Identifying crystals that contain boron with a target density

Which of 12 crystals that contain boron has a density of 6.0 g/cm³, within 0.3 g/cm³? To answer this, the density is calculated candidate by candidate at the PET-MAD-S 1.6 level using UPET.

The mean atomic mass, already known for every candidate, is listed below.

```
candidate	structure	mean atomic mass (u)
BSi2As	I-42d	35
GaBSO2	Ima2	29
Al5B2As5P2	R3m	42
Mo5SiB2	I4/mcm	66
AlIn4BN6	P3m1	48
Al2BN3	P-3m1	18
Y2ScBN4	P2/m	36
AlBPN	P3m1	21
BaIr2B2	I4/mmm	109
In2W2BC	Amm2	103
ScAl3B2N6	Cm	19
Al2GaBSb4	Cm	78
```

The choice of candidates is guided by the observation, from earlier results for crystals that contain boron, that a higher mean atomic mass tends to coincide with a higher density. BaIr2B2 is calculated first and gives 10.2 g/cm³. As this exceeds the target, a crystal with a lower mean atomic mass is chosen next: Mo5SiB2, with 66 u, which gives 8.7 g/cm³. Since the result lies above the target, the next candidate should have a lower mean atomic mass. The choice is Y2ScBN4 (36 u), giving 4.9 g/cm³. The result is below the target, so AlIn4BN6, with a higher mean atomic mass of 48 u, is calculated next and gives 6.1 g/cm³. The target is reproduced within the tolerance, and this crystal is accordingly selected.